## Locating the pressure at which Hg2GeSnO5 (P3m1) attains a given lattice parameter a

The aim was to find the pressure for which Hg2GeSnO5 (P3m1) has a lattice parameter a of 3.046 Å, to a tolerance of 0.001 Å. Calculations were carried out with r2SCAN+D3(BJ) in VASP 6.6.1. Runs are available at 0, 1.5, 3 and 4.5 GPa and at no other settings.

An initial calculation at 0 GPa returned 3.054 Å.

The value obtained so far was too high. Since pressure usually shortens the lattice parameters, the next run used 3 GPa, which gave 3.039 Å.

The last two results, joined by a straight line, point to about 1.6 GPa. A calculation at the nearest available setting, 1.5 GPa, gave 3.046 Å.

The result is within the tolerance, and no further runs were needed. In total the search took three runs.